### Finding a crystal with a chosen formation energy among crystals of space group P222

I searched 8 crystals of space group P222 for a formation energy of −0.9997 eV/atom, allowing 0.1000 eV/atom either way, calculating one candidate at a time with PBEsol in GPAW 26.7.0. The table below gives the known mean atomic mass of every candidate.

```
candidate   mean atomic mass (u)
AlGa2InSb4                    96
AlInB2Sb4                     81
Mg5Cd3S8                      45
HfTiNbGeO8                    43
AlInAu2Sb4                   128
Mg5Cd3Te8                     92
Mg5Cd3Se8                     68
ZrHfTiGeO8                    43
```

The choice of candidates follows earlier results for crystals of space group P222: there, those whose mean atomic mass is higher mostly have a formation energy that is higher as well. First I calculated AlInB2Sb4 and got 0.5638 eV/atom. Since the result was too high, the next candidate needed a lower mean atomic mass. I chose HfTiNbGeO8, with 43 u, and got −2.7228 eV/atom. The last two results place the target at a mean atomic mass of about 63 u on a straight line. Nearest among the remaining crystals is Mg5Cd3Se8 (68 u), which gave −0.9687 eV/atom. Since this result is within the tolerance, I stopped here. This is the crystal the search was for.